This section asks one question. What biaxial strain in the (100) plane gives NbGaS4 (P2/m) a density of 4.23 g/cm³, within 0.01 g/cm³? Runs with PBE+D3(BJ) in VASP settle it. The available settings are -1.5, -1, -0.5 and 0 %. No others can be used.

The search begins at 0 %, with a result of 4.15 g/cm³.

A value that is too low calls for a change of setting. Since stretching a crystal usually lowers its density, the change went toward -0.5 %. This gave 4.18 g/cm³.

By a linear estimate from the last two runs, the target lies near -1.33 %. The closest setting is -1.5 %. Its result is 4.24 g/cm³.

This meets the target of 4.23 g/cm³ within the tolerance. The search ends after three runs.